# Search among films with (001) faces for a set electron affinity

Goal: among 12 films with (001) faces, find one with an electron affinity of 3.7 eV (tolerance 0.1 eV). Each candidate is calculated separately in VASP at the HSE06 level. Before these calculations, all structures had been relaxed using PBE.

Each candidate already has a calculated band gap. These are:

\begin{tabular}{lrrr}
\hline
candidate & crystal structure & film & band gap (eV) \\
\hline
Si2GeO6(001) & – & 8 Å, Ge at the surface & 2.86 \\
HfO2(001) & I4\_1/amd & 13.2 Å & 5.04 \\
Ge(001) & diamond & 17.3 Å, H-capped & 1.12 \\
Cs2CdF4(001) & I4/mmm & 7.4 Å & 5.74 \\
NaLuO2(001) & I4\_1/amd & 5.0 Å & 4.09 \\
Si(001) & diamond & 12.3 Å, H-capped & 1.79 \\
Mg2ZnO3(001) & Immm & 13.6 Å & 2.85 \\
Si2Sn3O10(001) & – & 8 Å, Si at the surface & 1.90 \\
KNa2F3(001) & – & 8 Å, Na at the surface & 6.61 \\
HfSi2O6(001) & – & 8 Å, Hf at the surface & 2.15 \\
SrCO3(001) & Pnma & 12.7 Å & 4.93 \\
LiCl(001) & rock salt & 10.3 Å & 7.04 \\
\hline
\end{tabular}

Choice of candidate uses a trend from earlier results: among films with (001) faces, those with a larger band gap mostly have a smaller electron affinity.

1. First candidate: Mg2ZnO3(001), with an electron affinity of 2.6 eV.
2. To bring the value up, Si(001) is chosen (band gap 1.79 eV, smaller). Result: 3.6 eV.

Close enough to 3.7 eV, so this crystal is the answer. Stopped after two runs.